For ZnGeN2 (R-3m), the aim is a density of 7.171 g/cm³, within 0.020 g/cm³. The biaxial strain in the (0001) plane is varied, and each setting is calculated with PBE in CP2K. Runs can be carried out at -3.6, -2.4, -1.2 and 0 %, and at no other setting.

A first run at 0 % gives 6.900 g/cm³. The value so far is too low. It is known that stretching a crystal usually lowers its density. The next run therefore uses -1.2 %, which gives 7.037 g/cm³.

A straight line through the last two runs reaches the target at about -2.4 %. The nearest available setting is -2.4 %, which gives 7.179 g/cm³. This meets the target of 7.171 g/cm³ within the tolerance. Three runs were needed in total.

The following table summarizes every run in chronological order.

```
strain (%),density (g/cm³)
0,6.900
-1.2,7.037
-2.4,7.179
```